Target lattice parameter a of HfRh3 (Cu3Au type) via control of pressure

Objective: find the pressure at which the lattice parameter a of HfRh3 (Cu3Au type) reaches 3.92 Å within 0.01 Å. Each run is a PBE calculation in CP2K. Runs are available only at the following settings: 0, 4, 8 and 12 GPa.

The initial calculation at 0 GPa yields 3.95 Å. Because pressure usually shortens the lattice parameters, and the value obtained so far is too high, the search moves to 8 GPa. This run gives 3.90 Å. The last two results, joined by a straight line, put the target near 4.8 GPa. The run is made at 4 GPa, the closest available setting, and gives 3.92 Å. This value lies within the tolerance around the target of 3.92 Å, so the search stops here.

The following table lists the runs above in the order in which they were made.

```
pressure (GPa)  a (Å)
0                3.95
8                3.90
4                3.92
```